**Finding the biaxial strain in the (110) plane that gives ZrGeO4 (I4_1/a) the wanted mean nearest-neighbour distance**

The question for this entry: at which biaxial strain in the (110) plane does the mean nearest-neighbour distance of ZrGeO4 (I4_1/a) reach 1.835 Å, within 0.001 Å? We answer it with PET-MAD-S 1.6 calculations in UPET 0.3.1. The setup allows runs at -1.2, 0, +1.2 and +2.4 % and at nothing in between.

At −1.2 % the result is 1.827 Å. The current result is too low. It helps to recall that stretching a crystal usually moves its atoms apart. Following that, we moved to +1.2 %, with a result of 1.835 Å. This is within the tolerance, and the search is complete after two runs.